The goal is the biaxial strain in its plane at which Mo4TeSeS6 (single layer) has a film height of 3.529 Å, to within 0.005 Å. Runs use PBEsol in GPAW. Runs are restricted to -1.5, 0, +1.5 and +3 %, and no other settings can be requested.

The first run, at 0 %, gives 3.490 Å. The result lies below the target. To find the direction, a second run at +3 % follows, giving 3.419 Å. A straight line through the last two runs reaches the target at about -1.6 %. The nearest available setting is -1.5 %, which gives 3.527 Å. With this result inside the tolerance, the search is complete.